The problem is to find which of 11 crystals of three elements has an energy of the first bright exciton of 6.86 eV, within 0.10 eV. The energy of the first bright exciton is calculated with G0W0+BSE in VASP, for one candidate at a time. All structures entered the calculations in the form obtained from an earlier relaxation with r2SCAN. Each candidate's mean atomic mass is known already, and the table below lists it.

```
candidate	structure	mean atomic mass (u)
MgV2O6	C2/m	24.7
ZrSnS4	I-4	56.4
RbReO4	I4_1/a	55.9
TiSnS4	I-4	49.1
Ti3GeO8	P-4m2	28.7
PNO	Cc	20.3
BaCN2	R-3m	44.3
MgTa2O6	C2/m	53.6
SbNO	Cc	50.6
SrBi2O6	P-31m	66.8
BaWS4	I4_1/a	74.9
```

The choice is guided by a tendency seen in earlier results for crystals of three elements: a higher mean atomic mass mostly goes with a lower energy of the first bright exciton. Starting with Ti3GeO8, we obtain 4.82 eV. Too low a value calls for a lower mean atomic mass. The next candidate is PNO, at 20.3 u, and it yields 6.85 eV. The result matches the target of 6.86 eV within the tolerance, so this is the crystal we were looking for.